# Searching crystals of space group P4/mmm for a target formation energy

Using PBEsol in Quantum ESPRESSO, the formation energy was computed candidate by candidate to find, among 12 crystals of space group P4/mmm, one at -2.3490 eV/atom within 0.1000 eV/atom. Values of the mean nearest-neighbour distance from earlier calculations were available for all candidates and are given below.

| candidate | mean nearest-neighbour distance (Å) |
|---|---|
| Ba2ZrRuO6 | 2.19 |
| PtRhW6 | 2.78 |
| Li2TiWO6 | 1.98 |
| CoCuMo2 | 2.59 |
| La2AlGaS6 | 2.51 |
| Co3Cu | 2.44 |
| SrCaW2O6 | 2.13 |
| CaTi2PbO6 | 2.09 |
| Li5MoAs2N | 2.20 |
| FeCoNi2 | 2.44 |
| La2In8Co | 3.01 |
| Ca6GeSnO2 | 2.55 |

Previous results on crystals of space group P4/mmm showed the mean nearest-neighbour distance and the formation energy mostly rising together, those with a larger mean nearest-neighbour distance having a higher formation energy. This guided the search.

First, -1.3057 eV/atom was obtained for La2AlGaS6. The value lay above the target, and the search moved to a smaller mean nearest-neighbour distance. The candidate Li5MoAs2N, with a mean nearest-neighbour distance of 2.20 Å, gave -0.5180 eV/atom. Against the expected tendency, Li5MoAs2N gave a value further from the target. The mean nearest-neighbour distance was therefore not the only factor, and the search went on. Since the value exceeded the target, the next candidate was chosen with a smaller mean nearest-neighbour distance. The calculation for Li2TiWO6 (1.98 Å) yielded -2.4036 eV/atom. The result met the target of -2.3490 eV/atom within the tolerance, and this crystal was taken as the one sought.